Which of these 10 crystals of space group I-4m2 has a volume per atom of 13.8 Å³, give or take 0.3 Å³? We go through them one by one, computing the volume per atom with revPBE in GPAW.

The table below gives the mean atomic mass, which we already have for each candidate.

```
candidate,mean atomic mass (u)
NaGaF4,28
Al2GaN3,28
HfTiO4,48
ZrZnAgC2,58
Al2InN3,35
GePb3C2,120
HfNiRuSi2,79
HfPdRuSi2,88
Al2BN3,18
ZrHfSi2O8,38
```

What guides the choice is a trend in earlier results for crystals of space group I-4m2: where the mean atomic mass is higher, the volume per atom is mostly larger too.

1. Beginning with Al2BN3, we get a volume per atom of 9.2 Å³.
2. We're below the target, so we pick HfTiO4, whose mean atomic mass of 48 u is higher. That gives 13.3 Å³.
3. Drawing a straight line through the last two points, the target should sit near a mean atomic mass of 52 u. The closest remaining candidate is ZrZnAgC2, at 58 u, which gives 19.5 Å³.

We were aiming for 13.8 Å³, and combining everything computed so far with the rule we searched by, the wanted crystal should have a mean atomic mass between 48 u and 58 u. The trouble is that no untried candidate lies in that range. Across three runs, the closest value was 13.3 Å³, for HfTiO4.